## Selection among crystals that contain iron by transverse speed of sound

The aim is to find, among 11 crystals that contain iron, a crystal whose transverse speed of sound equals 1.92 km/s to within 0.04 km/s. Candidates are evaluated successively by EAM calculations with LAMMPS. The table below lists the previously known mean atomic mass of each candidate.

```
candidate           mean atomic mass (u)
TiTaFe2 (Heusler)                   85.1
FeNi6Pt (Fm-3m)                     75.4
Fe2CoPt (I4/mmm)                    91.4
Ta3Fe (Fm-3m)                      149.7
FeNi6 (C2/m)                        58.3
FeCoNi2 (Pmmm)                      58.0
FePd (NiAs type)                    81.1
Fe2CoNi4Pt (Pmmm)                   75.1
Fe3CoNi5Pt3 (Pmm2)                  92.1
Fe2Co3Ni2Pd (Pmm2)                  64.0
FeCo3Ni3Pd (P-4m2)                  64.4
```

As earlier results for crystals that contain iron show, candidates whose mean atomic mass is higher usually have a transverse speed of sound that is lower. The search is steered by this trend.

1. For the first candidate, Fe2CoNi4Pt, the calculation yields 2.33 km/s.
2. This result is too high, so a crystal with a higher mean atomic mass is chosen next: Fe3CoNi5Pt3, with a mean atomic mass of 92.1 u. It gives 2.05 km/s.
3. The value lies above the target. The next candidate, Ta3Fe, has a higher mean atomic mass of 149.7 u and gives 1.68 km/s.

The search thus closes without a result. Within the framework of the guiding rule, the results indicate that the wanted crystal should have a mean atomic mass from 92.1 u to 149.7 u, a range that contains none of the untried candidates. The closest result, obtained for Fe3CoNi5Pt3, was 2.05 km/s.